Search for the pressure that gives Bi2AsSeCl (I-4m2) a target volume per atom

The pressure is to be found at which Bi2AsSeCl (I-4m2) has a volume per atom of 27.52 Å³, within 0.05 Å³. Calculations are done with TPSS in VASP. Runs can be performed at the following settings only: 0, 0.5, 1 and 2 GPa.

The search begins at 1 GPa, which gives 27.26 Å³.

The value so far is too low. Since pressure lowers the volume per atom, 0 GPa was run next. It gave 27.78 Å³.

A straight line through the last two runs reaches the target at about 0.50 GPa. The nearest available setting, 0.5 GPa, gives 27.51 Å³.

This is close enough to the target. The search was completed in three runs.